The search covers 12 crystals of space group Cm, with the aim of finding a bulk modulus of 73.2 GPa (tolerance 1.0 GPa). Candidates were calculated one after another with Stillinger-Weber in LAMMPS 22 Jul 2025.

The volume per atom of each candidate, taken from earlier calculations, is listed below.

| candidate | volume per atom (Å³) |
|---|---|
| HgCdSe2 | 27.91 |
| Cd3HgTeS3 | 26.91 |
| Cd4TeS3 | 26.93 |
| Zn4TeS3 | 22.20 |
| Zn4CdSe2S3 | 22.05 |
| ZnCd2Hg2S5 | 23.86 |
| Hg4TeS3 | 27.00 |
| Zn7HgSe2S6 | 21.35 |
| ZnHg3Te4 | 32.29 |
| Cd6TeSe5 | 28.66 |
| Zn4Cd4Te7S | 29.76 |
| Zn4Cd2Se3S3 | 22.89 |

Earlier results for crystals of space group Cm show that those with a larger volume per atom mostly have a lower bulk modulus. This trend guided the choice of candidates.

1. The search starts with Cd3HgTeS3, which gives 56.7 GPa.
2. Since the value falls short of the target, Zn4Cd2Se3S3 was taken next because of its smaller volume per atom of 22.89 Å³. The result is 73.3 GPa.

This crystal meets the criterion, and the search stops here.